Goal: find the biaxial strain in the (100) plane that gives Nb2O5 (C2/m) a volume per atom of 13.91 Å³, to within 0.02 Å³. Each run is a PET-MAD-S 1.6 calculation in UPET. The search is limited to -1.5, -0.75, 0, +0.75 and +1.5 %. Runs at other settings are not possible.

We start at 0 %. The result is 14.02 Å³. The current value is too high, and stretching a crystal usually gives it more volume. We therefore try -1.5 % and get 13.79 Å³. From the last two runs, a straight line hits the target at roughly -0.72 %. At -0.75 %, the closest setting, the result is 13.91 Å³. That matches 13.91 Å³ within the tolerance, and the search is done.

Below is the full list of runs, in the order they were made.

```
strain (%)  volume per atom (Å³)
0                          14.02
-1.5                       13.79
-0.75                      13.91
```